### Finding a crystal of the required shear modulus among crystals of space group P-6m2

This search goes through 10 crystals of space group P-6m2 one at a time, calculating the shear modulus with MACE-MPA-0 in MACE, until one reaches 34.2 GPa within 3.0 GPa.

The mean nearest-neighbour distance of each candidate is known from earlier calculations:

| candidate | mean nearest-neighbour distance (Å) |
|---|---|
| YFeNi3Cu | 2.5110 |
| ZnHgS2 | 2.4716 |
| MgGeN2 | 2.0676 |
| InAgBi2 | 3.0017 |
| Ge3Sn | 2.5109 |
| Fe2SiGe | 2.3949 |
| InNi3Bi | 2.5416 |
| TiNb3C2N2 | 2.1985 |
| Ga2AgAuO4 | 2.0509 |
| InCu6Sn | 2.6370 |

For crystals of space group P-6m2, earlier data show a lower shear modulus mostly accompanying a larger mean nearest-neighbour distance. That trend informs which candidate comes next.

1. First up is InNi3Bi, which gives 38.8 GPa.
2. Since that is too high, InCu6Sn is run next for its larger mean nearest-neighbour distance (2.6370 Å). It gives 34.4 GPa.

This crystal is the one sought, and the search ends.